Adjusting pressure to set the mean nearest-neighbour distance of Co3RuSi8 (C2/m)

This search determines the pressure that brings the mean nearest-neighbour distance of Co3RuSi8 (C2/m) to 2.312 Å, within 0.001 Å. Calculations use PBE and are performed in CP2K 2026.2. Runs are available only at the following settings: 0, 1.5, 3, 4.5 and 6 GPa.

Run 1, at 1.5 GPa: 2.319 Å. Because pressure usually brings the atoms closer together, and the value obtained so far is too high, the search moves to 4.5 GPa. This run gives 2.306 Å.

A straight line through the last two runs reaches the target at about 3.1 GPa. The nearest available setting is 3 GPa, which gives 2.312 Å. This value lies within the tolerance around the target of 2.312 Å, so the search stops here.

The following table lists the runs above in the order in which they were made.

| pressure (GPa) | mean nearest-neighbour distance (Å) |
|---|---|
| 1.5 | 2.319 |
| 4.5 | 2.306 |
| 3 | 2.312 |